For Sn (I4_1/amd), the strain along [110] under uniaxial stress giving a volume per atom of 28.218 Å³ within 0.010 Å³ is searched for, using PBE as implemented in VASP. The settings considered here are restricted to -2.4, -1.6, -0.8 and 0 %.

At 0 %, a value of 28.398 Å³ is obtained. It is known that stretching a crystal usually gives it more volume. With the current value too high, the calculation was therefore repeated at -1.6 %, which yielded 28.215 Å³. This lies within the tolerance, and the search was concluded after two runs. Interpolated between the calculated points, exactly 28.218 Å³ would be obtained at approximately -1.574 %.